We search for the pressure that brings the density of NbAlRu2 (Heusler) to 9.43 g/cm³ within 0.02 g/cm³, using PET-OMAD-S in UPET. We can run calculations only at 0, 3, 6, 9 and 12 GPa.

We start at 0 GPa and obtain 9.32 g/cm³.

The current result is too low, and pressure raises the density. The search therefore tries 3 GPa next and obtains 9.44 g/cm³.

That meets the target of 9.43 g/cm³ within the tolerance, and the search stops.